At which biaxial strain in the (001) plane does Sr2HfRuO6 (P4/mbm) have a volume per atom of 12.614 Å³, within 0.040 Å³? This is determined with PET-MAD-S 1.6 calculations in UPET 0.3.1. Only the following settings are available for runs: -2, -1, 0, +1 and +2 %.

At +1 %, the result is 12.995 Å³. The value is too high. Since stretching a crystal usually gives it more volume, the next run uses 0 %, which gives 12.799 Å³. The last two runs, joined by a straight line, meet the target at roughly -0.9 %. The next run is at -1 %: 12.613 Å³. This is close enough to 12.614 Å³. The search is complete.